**Share of Ni replaced by Co required for a target lattice parameter c in Ni3PtGe4 (Pm)**

At which share of Ni replaced by Co does the lattice parameter c of Ni3PtGe4 (Pm) reach 5.9086 Å, within 0.0090 Å? Calculations with PBEsol in CP2K answer this. Runs are available only at 0, 33.3, 66.7 and 100 %.

The run at 66.7 % comes first and gives 6.0125 Å.

The value is above the target. To find the direction, a second run is made at 100 %, giving 6.0971 Å.

A linear estimate from the last two results puts the target near 26 %. The closest setting is 33.3 %, which gives 5.9315 Å.

The change was in the right direction but too small. Going further, to 0 %, gives 5.9089 Å.

This lies within the tolerance of the target, so the search ends.